The question is at which strain along [100] under uniaxial stress the density of Ga2AsP (Cmm2) reaches 4.836 g/cm³, within 0.006 g/cm³. Calculations with PET-MAD-S 1.6+D3(BJ) in UPET 0.3.1 answer it. No settings other than -3, -2, -1 and 0 % were accessible to the calculations.

At 0 %, the first run yields 4.820 g/cm³.

The value so far is too low. Since stretching a crystal usually lowers its density, the next setting is -1 %, which gives 4.849 g/cm³.

Neither -1 % nor 0 %, adjacent among the available settings, gives a result within the tolerance, although the target of 4.836 g/cm³ lies between them. The better of the two is -1 %, with 4.849 g/cm³. A straight line through both results meets the target at roughly -0.6 %.